Which of the crystals of space group I422 has the wanted volume per atom

We look for a volume per atom of 13.85 Å³, within 0.30 Å³, among 11 crystals of space group I422. Each candidate gets its own MACE-MPA-0 calculation in MACE. Already known for all candidates is the mean atomic mass, listed here:

| candidate | mean atomic mass (u) |
|---|---|
| Al4CoNi | 37.6 |
| ZnAl4Ni | 38.7 |
| In4CuPd | 104.9 |
| CaPbB4C4 | 33.9 |
| LiIn4Cu | 88.3 |
| In4NiCu | 96.9 |
| BaSrO4 | 48.2 |
| CoAuPb4 | 180.8 |
| SrCaO4 | 31.9 |
| Zr4CoAg | 88.6 |
| In4NiAg | 104.3 |

We rely on a trend seen in crystals of space group I422. There, the volume per atom is mostly larger when the mean atomic mass is higher. The trend applies only to crystals of space group I422.

We start with LiIn4Cu, which gives 21.07 Å³. Since the result is too high, the next choice is SrCaO4, with a lower mean atomic mass of 31.9 u. The calculation gives 13.09 Å³. The last two results, joined by a straight line, suggest a mean atomic mass of about 37.3 u. Next is Al4CoNi, whose mean atomic mass of 37.6 u comes nearest. It gives 13.87 Å³. Its result meets the target of 13.85 Å³. This crystal is the answer.